The task is to find the strain along [010] under uniaxial stress at which the minimum direct gap of Si2GeN4 (P1) reaches 5.24 eV, to within 0.01 eV. Calculations with HSE06@PBE in GPAW 26.7.0 are used to answer it. The crystal structures were relaxed beforehand with PBEsol. For this study, calculations are possible at -0.5, 0, +0.5 and +1 % and at no other setting.

The initial run was made at +0.5 % and gave 5.28 eV.

The value is above the target. With only one point the direction is unknown, so we tried +1 %, which gives 5.25 eV.

The value falls within tolerance, which concludes the search after two runs.